**Finding a crystal with a given formation energy among crystals that contain calcium**

Which of 10 crystals that contain calcium has a formation energy of -2.992 eV/atom, within 0.090 eV/atom? The formation energy is calculated for one candidate at a time, with r2SCAN in the unnamed plane-wave code.

Each candidate has a known volume per atom from earlier calculations. See the table.

| candidate | volume per atom (Å³) |
|---|---|
| Ca2GaAgTe4 (I-42m) | 37.30 |
| CaWO4 (I4_1/a) | 12.99 |
| CaGaC (P4/nmm) | 17.55 |
| CaNbO3 (cubic perovskite) | 12.77 |
| Ca2Mg4Te3S3 (C2/m) | 24.40 |
| Ca3HfAs2C (P-6m2) | 24.15 |
| BaCaScTaO6 (F-43m) | 13.42 |
| CaAl4As4Se (R3m) | 24.77 |
| Ca2TaN3 (C2/m) | 12.85 |
| CaMg2Hg3O6 (C2/m) | 14.51 |

The rule for crystals that contain calcium is simple. A larger volume per atom mostly comes with a higher formation energy. So volume per atom guides the search.

First candidate: Ca2TaN3. Result: -1.452 eV/atom. The result is above the target. We pick a crystal with a smaller volume per atom. This is CaNbO3, at 12.77 Å³. It gives -2.969 eV/atom. This crystal fits. The search stops here.